Runs with PET-OMat-S in UPET search for the biaxial strain in the (0001) plane that brings the volume per atom of K2SnBiAsS6 (P3) to 28.7 Å³, within 0.1 Å³. Runs are possible only at 0, +1, +2 and +3 %.

Starting at 0 % yields 27.8 Å³. Because stretching a crystal usually gives it more volume, a value that is too low calls for a move toward +1 %. There the result is 28.2 Å³. Drawing a straight line through the last two results puts the target at about +2.3 %. The run at +2 %, the nearest setting, gives 28.7 Å³. Close enough to 28.7 Å³. The search stops after three runs.